The question here is the pressure at which ZrN (rock salt) attains an elastic constant C11 of 554.95 GPa, within 5.00 GPa, and it is answered by calculations with PET-OMAD-S in UPET 0.3.1. Runs could be performed at 0, 2.5, 5 and 10 GPa and at no other settings.

A first calculation at 5 GPa gives 583.54 GPa. The value exceeds the target, and with only one run the direction is unknown. A second run at 10 GPa gives 627.71 GPa. By a linear estimate from the last two runs, the target lies at about 1.8 GPa. At 2.5 GPa, the nearest setting available, the value is 557.65 GPa. The result falls within the tolerance, which concluded the search.

For reference, the following table gathers every run described above in the sequence in which it was made.

```
pressure (GPa)  C11 (GPa)
5                  583.54
10                 627.71
2.5                557.65
```